Here's the question: at which pressure does the Fermi velocity of ScCu2 (I4/mmm) reach 5.11 ×10⁵ m/s, to within 0.01 ×10⁵ m/s? We answer it with LDA calculations in Elk 10.4.9. Before any of these calculations, the crystal structures had been relaxed with PBEsol, which is another method. Our options for the calculation are 0, 5, 10 and 15 GPa. Any answer has to be one of these.

At 0 GPa, the first calculation comes out at 4.97 ×10⁵ m/s.

Because the first run used an extreme setting and undershot, every remaining candidate lies on the same side. Next up is 5 GPa, and it comes out at 5.04 ×10⁵ m/s.

Drawing a straight line through these two points, the target falls at roughly 10.0 GPa. We go to 10 GPa, the closest setting we can use, and get 5.11 ×10⁵ m/s.

Close enough to 5.11 ×10⁵ m/s, and the search ends after three runs.